Finding a crystal with a target effective hole mass among crystals that contain rubidium

This search runs through 11 crystals that contain rubidium, one r2SCAN calculation in VASP at a time, until an effective hole mass of 1.276 mₑ, within 0.080 mₑ, turns up. We take the structures as relaxed with PBEsol and do not relax them again.

Earlier work has calculated the band gap for all candidates. The table lists them.

| candidate | band gap (eV) |
|---|---|
| CsRbPb2Br6 (P4/mmm) | 1.9 |
| RbKMnF4 (I4mm) | 2.4 |
| CsRbK2Se6 (Cm) | 1.0 |
| RbPbI2Br (P4/mmm) | 1.6 |
| Rb2LuAgI6 (Fm-3m) | 2.7 |
| RbHO (P2_1/m) | 3.9 |
| RbLuTe2 (R-3m) | 1.6 |
| RbNaLi2O2 (Pmn2_1) | 2.1 |
| Rb2KInF6 (Fm-3m) | 6.3 |
| Rb3Sb2Cl9 (P321) | 2.5 |
| Rb2KBiF6 (Fm-3m) | 5.3 |

The search draws on a trend in earlier results for crystals that contain rubidium. Those with a larger band gap mostly show a larger effective hole mass. Rb2KBiF6 goes first, with an effective hole mass of 2.025 mₑ. That is too high, so we pick a crystal with a smaller band gap: RbHO, with 3.9 eV. It gives 2.027 mₑ. The value for RbHO moves the wrong way. Other factors besides the band gap are at work, so we keep searching. Since the value lies above the target, we choose RbKMnF4 for its smaller band gap, 2.4 eV. Its result is 1.232 mₑ. This crystal fits the target, and the search finishes after three runs.